**Selection by mean nearest-neighbour distance from crystals that contain tin**

For 11 crystals that contain tin I look for a mean nearest-neighbour distance of 2.5179 Å, allowing 0.0200 Å. The mean nearest-neighbour distance is calculated in UPET with PET-OMAD-S, one candidate after another.

I list the candidates with their mean atomic mass, which is known in advance.

```
candidate  structure  mean atomic mass (u)
ZnSnN2            Pm                 53.03
HfSn3O8           P2                 55.22
GeSn2N4           Pm                 52.30
Ge3Sn             Cm                 84.15
HgSnAsN         P3m1                102.06
Si2Ge3Sn       I-4m2                 65.46
Si4GeSn          P-1                 50.61
Rh2Sn           Pnma                108.18
Si2Ge2SnC         Cm                 55.36
SiGe4Sn         P3m1                 72.89
SnO2           I-42d                 50.24
```

In earlier results for crystals that contain tin, crystals with a higher mean atomic mass mostly had a larger mean nearest-neighbour distance. I rely on this when picking the next candidate. Beginning with Si4GeSn, I get 2.3925 Å. The value falls short of the target. Next comes Si2Ge3Sn, with a higher mean atomic mass of 65.46 u, and it gives 2.4500 Å. A linear estimate from the last two results places the target near a mean atomic mass of 83.00 u. The closest remaining candidate is Ge3Sn (84.15 u). It gives 2.5101 Å. With this result the crystal matches the target, and I stop.